**Finding the shear strain between [1-100] and [11-20] that gives ZnS (P6_3mc) a chosen band gap**

For ZnS (P6_3mc), the task is to find the shear strain between [1-100] and [11-20] at which the band gap equals 3.302 eV to within 0.009 eV. The runs below are HSE06 calculations done in the unnamed code. Before these calculations, the structures had been relaxed with another method, r2SCAN. The set of allowed settings is limited to 0, +2.25, +4.5 and +6.75 %.

As a starting point, we take 0 %. The result is 3.424 eV. The first run used a setting at one end of the range, and its value came out too high. Only settings on one side remain, so the next run uses +2.25 %. It gives 3.369 eV. A straight line through the last two runs reaches the target at about +5.0 %. The nearest available setting is +4.5 %, which gives 3.308 eV. This meets the tolerance, and the search finishes.